The pressure at which Ti8Mo4CN3 (P-3m1) attains a chosen change in volume per atom

Using MACE 0.3.16 with MACE-MPA-0, we looked for the pressure at which Ti8Mo4CN3 (P-3m1) attains a change in volume per atom of -6.9 %, accepting results within 0.2 %. Runs are available at 4, 8, 12 and 16 GPa and at no other settings.

Beginning at 12 GPa, we find -5.3 %. The value lies above the target. With only one point we cannot tell the direction, so we tried 16 GPa next and obtained -6.8 %. This is close enough to -6.9 % to satisfy the tolerance, and the search stops at this point.